## Identification of a crystal with a given band gap among crystals that contain sulfur

Among 11 crystals that contain sulfur, one with a band gap of 1.82 eV, within 0.05 eV, was sought. The band gap was calculated for one candidate at a time with GPAW 26.7.0 at the GLLB-SC level. The calculations were based on structures relaxed in advance with PBE+D3(BJ). The mean atomic mass, already known for each candidate, is listed in the following table.

| candidate | mean atomic mass (u) |
|---|---|
| W2Mo2Se3S5 (Pm) | 79.73 |
| ZrSeS (C2/m) | 67.42 |
| HfSeS (R3m) | 96.51 |
| Pd3P2S8 (P-3m1) | 49.05 |
| MoSeS (P-3m1) | 68.99 |
| W2Se3S (P3m1) | 106.11 |
| GaInSeS (P3m1) | 73.89 |
| Bi2Sb2Te4SeS (Cm) | 128.29 |
| W4TeS7 (P3m1) | 90.62 |
| ZrHf2TiS8 (P2/m) | 62.71 |
| Ga2SeS (R3m) | 62.62 |

For crystals that contain sulfur, it was found earlier that the band gap is mostly smaller where the mean atomic mass is higher. This trend is used in selecting candidates. A first calculation for W4TeS7 gave 0.45 eV. Since the last result was too low, a candidate with a lower mean atomic mass was taken. For Pd3P2S8 (49.05 u), 2.51 eV was obtained. A linear estimate from the last two results placed the target at a mean atomic mass of about 62.97 u. The nearest candidate left was ZrHf2TiS8 (62.71 u), which gave 1.02 eV. Drawing a straight line through the previous two results pointed to a mean atomic mass of about 55.38 u. Among those left, Ga2SeS (62.62 u) was closest. Its result was 1.98 eV. The search was ended without a match. From the results obtained so far and the rule by which the search was guided, the mean atomic mass of the wanted crystal is expected to lie between 62.62 u and 62.71 u, but none of the untried candidates falls in that interval. The closest result was obtained for Ga2SeS, with 1.98 eV.